Density among crystals of space group P-6m2

Which of 13 crystals of space group P-6m2 has a density of 11.9 g/cm³, within 0.3 g/cm³? Candidates are calculated one after another with PET-OMat-S in UPET. Each candidate's mean atomic mass, known beforehand, is given in the following table.

```
candidate	mean atomic mass (u)
MnFe4CoPt2	90.9
Al3Rh	46.0
Sc2ZnSnO6	37.0
Mn2CdSb	86.0
MgNi4Ge	55.3
Ti3SeS2	47.8
La2NiSi3	70.1
AlInAs2	72.9
Ru9Mo	100.6
ScCdSi	61.8
Sc2CoSiP4	37.6
La2CdP2Te	96.6
K3BrCl2	44.7
```

Among crystals of space group P-6m2, a higher mean atomic mass has mostly gone with a higher density in earlier results, and the search uses this to choose. The search opens with ScCdSi, whose density comes out as 5.3 g/cm³. With the result too low, Ru9Mo is chosen for its higher mean atomic mass of 100.6 u. It returns 12.0 g/cm³. The search ends here, since this crystal meets the target of 11.9 g/cm³.